Using PBEsol in VASP 6.6.1, candidates from 12 crystals that contain lanthanum are calculated one after the other until one has a density within 0.200 g/cm³ of 6.261 g/cm³. For guidance, the table gives the known mean atomic mass of every candidate.

```
candidate     structure  mean atomic mass (u)
LaNi3B4O12          R32                    28
La2PS            P4/mmm                    85
La3Ce        Cu3Au type                   139
Li2La2Si2Ge      Cmc2_1                    60
La2ScInO6        P4/mmm                    53
LaPtSn             Pnma                   151
LaPt3        Cu3Au type                   181
La4Zr3O12           R-3                    54
La6ZnInC2        P4/mmm                   104
Li2La2GaSi2      Cmc2_1                    60
LaZn2            P6/mmm                    90
LaNbO4             C2/m                    49
```

Previous data on crystals that contain lanthanum link a higher mean atomic mass to a higher density in most cases, and that steers which candidate comes next.

Starting with LaPt3, the result is 16.629 g/cm³.

Too high. Next is LaNi3B4O12, which has a lower mean atomic mass (28 u), giving 4.784 g/cm³.

A linear estimate from the last two results places the target near a mean atomic mass of 47 u. The closest remaining candidate is LaNbO4 (49 u), which gives 4.965 g/cm³.

With the value too low, Li2La2Si2Ge comes next for its higher mean atomic mass of 60 u, and it gives 4.853 g/cm³.

Li2La2Si2Ge moves the value away from the target, contrary to the rule of thumb. The mean atomic mass alone does not decide the outcome, so the search continues. With the value too low, La2PS comes next for its higher mean atomic mass of 85 u, and it gives 5.537 g/cm³.

The linear estimate from the last two results is a mean atomic mass of about 111 u. Of the crystals left, La6ZnInC2, at 104 u, is nearest, and it gives 6.354 g/cm³.

Found it. This crystal meets the tolerance after six runs.